For Al2SbAs (R3m), a density of 3.98 g/cm³ is wanted, within 0.01 g/cm³. The biaxial strain in the (0001) plane that gives it is found from PBE+D3 calculations in CP2K 2026.2. No settings other than -1.5, -0.75, 0, +0.75 and +1.5 % can be used for the runs.

At -1.5 %, a first value of 4.02 g/cm³ is obtained.

The present value is too high. The side to search is set by a known relation: stretching a crystal usually lowers its density. Accordingly -0.75 % is used. It yields 3.98 g/cm³. The target of 3.98 g/cm³ is therefore reached within the tolerance. The search stops here.